### Finding the biaxial strain in the (0001) plane that gives TiSnTeS3 (P3m1) the wanted volume per atom

The task is to find the biaxial strain in the (0001) plane at which the volume per atom of TiSnTeS3 (P3m1) reaches 22.122 Å³, within 0.020 Å³. We answer this with LDA calculations in CP2K. Calculations are limited to this set: -0.5, 0, +0.5 and +1 %.

We start at -0.5 % and get 21.706 Å³. We know that stretching a crystal usually gives it more volume. With the current value too low, that points towards 0 %, and the run there gives 21.847 Å³. A straight line through the last two runs reaches the target at about +0.98 %. The nearest setting available is +1 %, which gives 22.121 Å³. That is close enough to 22.122 Å³, and the search ends after three runs.

The table below lists every run described above, in the order in which it was made.

\begin{tabular}{lr}
\hline
strain (\%) & volume per atom (Å³) \\
\hline
-0.5 & 21.706 \\
0 & 21.847 \\
1 & 22.121 \\
\hline
\end{tabular}